The question addressed is at which shear strain between [100] and [001] the mean nearest-neighbour distance of YRhRu2Si2 (Cmmm) comes to 2.5336 Å, within 0.0010 Å. It is answered with PET-OMat-S calculations in UPET. No settings other than 0, +1.12, +2.25 and +3.38 % can be used for runs.

A value of 2.5414 Å results from the initial run at 0 %.

+2.25 % was chosen next and gave 2.5259 Å. It was selected because the first run, made at an extreme setting, gave a value that was too high, which leaves only the settings on one side.

From a straight line through the two most recent results, the target is expected near +1.1 %. At +1.12 %, the closest available setting, 2.5335 Å is obtained.

With this, 2.5336 Å is reached within the tolerance, and no further setting is tried.